**Finding the strain along [0001] under uniaxial stress that gives HgZnTe2 (P3m1) the wanted mean nearest-neighbour distance**

For HgZnTe2 (P3m1), which strain along [0001] under uniaxial stress gives a mean nearest-neighbour distance of 2.6865 Å within 0.0006 Å? Calculations with PBEsol in VASP 6.6.1 answer this. Runs are possible at 0, +0.5, +1 and +1.5 % only.

At 0 %, the first calculation gives 2.6851 Å. The value so far is too low. Since stretching a crystal usually moves its atoms apart, the next setting is +1 %. It gives 2.6917 Å.

The results at 0 % and +1 % bracket the target. We run at +0.5 %. Result: 2.6883 Å. No available setting hits the target. 2.6865 Å lies between the results of the adjacent settings 0 % and +0.5 %, and both are outside the tolerance. The nearer one is 0 %, at 2.6851 Å. A linear estimate places the target at about +0.22 %.